The question is which of 15 crystals of three elements has a band gap of 0.8 eV, within 0.1 eV. The band gap is calculated with revPBE in FLEUR, one candidate at a time. Before these calculations, each structure was relaxed with PBE+D3(BJ).

For each candidate, the table gives the mean atomic mass, which is known in advance.

| candidate | structure | mean atomic mass (u) |
|---|---|---|
| Hf2Se3S | P-3m1 | 104.33 |
| HfSnSe4 | P2/m | 102.18 |
| CdSnO2 | P4mm | 65.78 |
| MoTeS | R3m | 85.20 |
| ZnSiN2 | R3m | 30.37 |
| ZrNCl | R-3m | 46.89 |
| MoBiBr | P-6m2 | 128.28 |
| ZrTiSe4 | P-3m1 | 75.83 |
| ReMoSe4 | Cm | 99.67 |
| ReTeS | R3m | 115.29 |
| ZnSnO2 | P4mm | 54.02 |
| Sb2Te2Se | R-3m | 115.54 |
| W3MoS8 | P-6m2 | 75.33 |
| WTeS | R3m | 114.50 |
| ReMoS4 | P-6m2 | 68.40 |

Among crystals of three elements, a higher mean atomic mass has generally gone together with a smaller band gap in earlier results, which helps to decide which candidate to try.

The first candidate is Hf2Se3S, with a calculated band gap of 0.3 eV. As the result is too low, the search moves to a lower mean atomic mass and takes W3MoS8 (75.33 u), which comes out at 0.8 eV. This meets the target of 0.8 eV within the tolerance, so this crystal is the match, after two runs.